## Finding a given Debye temperature among crystals of space group Pmm2 that contain sulfur

The target is a Debye temperature of 156.03 K, within 4.00 K. The candidates are 10 crystals of space group Pmm2 that contain sulfur. They are calculated one after the other with PBE in VASP 6.6.1. For each candidate, the mean nearest-neighbour distance is known from earlier calculations. The table shows these values.

```
candidate    mean nearest-neighbour distance (Å)
Cd4TeS3                                   2.6090
Zn4Te2SeS                                 2.4908
Mg3CdTe3S                                 2.6635
ScCuSO                                    2.1179
Mg2CdHgTe3S                               2.6751
CaCdSeS                                   2.6579
CdHg3Te3S                                 2.7408
CdHgTeS                                   2.7008
ZnHgSeS                                   2.4697
ZnCdHg2SeS3                               2.4948
```

Among crystals of space group Pmm2 that contain sulfur, those with a larger mean nearest-neighbour distance mostly have a lower Debye temperature. We use this trend to choose the next candidate.

Mg2CdHgTe3S is calculated first and gives 173.50 K. Since the result is too high, the next choice is CdHgTeS, with a larger mean nearest-neighbour distance of 2.7008 Å. The calculation gives 155.08 K. This crystal is the one we were looking for. The search ends after two runs.